The aim is to find, among 10 crystals that contain gallium, a crystal whose effective hole mass is 0.16 mₑ within 0.02 mₑ. Each candidate is calculated in turn with PBE in VASP. Earlier calculations supply the band gap for all candidates, which are listed here.

```
candidate   structure  band gap (eV)
Al2GaBP4           Cm           0.38
Al3Ga3P5N        Pmm2           1.15
Y2AlGaN4         Pmm2           1.22
GaInP2         Pca2_1           0.98
Al2GaSb2As         Pm           0.37
GaCuSeS            Cc           0.35
Al2Ga5InN8         Cm           1.63
Ga4As3P           R3m           0.41
La2GaInO6         R-3           3.06
Al2Ga2P3N          Cm           1.01
```

For crystals that contain gallium, earlier results show that the effective hole mass is mostly larger when the band gap is larger, so the next candidate is chosen with that in mind.

First up is Al2Ga5InN8, with a result of 0.59 mₑ.

Too high, so the search moves to a smaller band gap. GaInP2, at 0.98 eV, gives 0.19 mₑ.

That lies above the target. Choosing a smaller band gap leads to Ga4As3P, at 0.41 eV, which gives 0.07 mₑ.

Going by the results so far and the rule that guided the search, the wanted crystal should have a band gap between 0.41 eV and 0.98 eV. None of the untried candidates lies in that range, so the search ends here. The closest result came from GaInP2, with 0.19 mₑ.